The aim here is to find the biaxial strain in the (100) plane at which PtW (Pmma) has a density of 20.621 g/cm³, within 0.020 g/cm³, using CHGNet 0.3.0 calculations in the chgnet package. The workflow supports runs at the following settings only: -3, -2, -1 and 0 %.

The search begins with a run at 0 %. The result is 20.192 g/cm³. At this point the result is too low. It is known that stretching a crystal usually lowers its density, so the search moves to −1 %, obtaining 20.333 g/cm³.

The last two runs, joined by a straight line, point to about −3.0 %. Running at the nearest available setting, −3 %, gives 20.609 g/cm³. That is within the tolerance of the target value, and no further runs are needed.